# Looking for the right change in volume per atom among sulfur-doped crystals

Here the goal is a change in volume per atom of 1.27 %, to within 0.20 %, and the candidates are 10 sulfur-doped crystals. Using MACE-MPA-0 in MACE 0.3.16, we calculate them one at a time.

The distance to the site's neighbours of every candidate is known from previous calculations. Here they are:

```
candidate   crystal structure                                                              defect  mean distance to neighbours (Å)
Al5Sb2As2P                 Cm                                           S-doped, cell of 30 atoms                           2.4931
AlIn2AsP2               I-4m2                                           S-doped, cell of 30 atoms                           2.6440
GaSb              zinc blende                                           S-doped, cell of 32 atoms                           2.5315
TiTa2C3                 P-3m1                                           S-doped, cell of 24 atoms                           2.3935
Sc2InN3                  Immm  S-doped, +2.4% biaxial strain in the (001) plane, cell of 30 atoms                           2.4908
Be2SiGeAs4                I-4                                           S-doped, cell of 32 atoms                           2.3469
Al5As4P                   R3m                                           S-doped, cell of 40 atoms                           2.5004
La2MgHfO6              P2_1/c                                           S-doped, cell of 40 atoms                           2.3596
CuScO2               P6_3/mmc                                           S-doped, cell of 32 atoms                           2.1474
Y2PCl3                 P4/mmm                                           S-doped, cell of 24 atoms                           2.8355
```

For sulfur-doped crystals, earlier results show that distance to the site's neighbours and change in volume per atom tend to move in opposite directions: a larger distance to the site's neighbours mostly means a smaller change in volume per atom. We use this to pick the next candidate.

First up is S-doped Al5Sb2As2P, and its change in volume per atom is −2.67 %.

That is too low, so the next pick has a smaller distance to the site's neighbours: S-doped CuScO2, at 2.1474 Å. It gives 1.36 %.

This is the crystal we were looking for.